We're looking through 12 crystals that contain indium for a band gap of 1.908 eV, with a tolerance of 0.080 eV. The band gap of each candidate is calculated with vdW-DF2 in SIESTA as we go. Before any of these calculations, the crystal structures had been relaxed with PBE, which is another method. Already known for each candidate is its mean atomic mass, shown below.

```
candidate           mean atomic mass (u)
MgHfIn2O6 (P-6m2)                  52.84
Y2In (P6_3/mmc)                    97.54
HfZnIn2O6 (P-6m2)                  56.95
YAl2InN4 (Cm)                      39.21
LuGaIn2O6 (R3)                     57.03
YScIn (P3m1)                       82.89
AlIn5As4P2 (Pm)                    80.23
GaInO3 (R-3)                       46.51
YAlIn2N4 (Cm)                      50.19
AlGaIn2N4 (Cm)                     47.80
Sc2In (P6_3/mmc)                   68.24
Ba2NbInO6 (P4/mmm)                 57.84
```

Earlier results for crystals that contain indium show that those with a higher mean atomic mass mostly have a smaller band gap, so we use that to choose. We start with MgHfIn2O6, whose band gap comes out as 0.257 eV. This undershoots. The search turns to YAl2InN4, whose mean atomic mass is lower at 39.21 u. The result is 1.878 eV. That matches 1.908 eV, so the search ends here after two runs.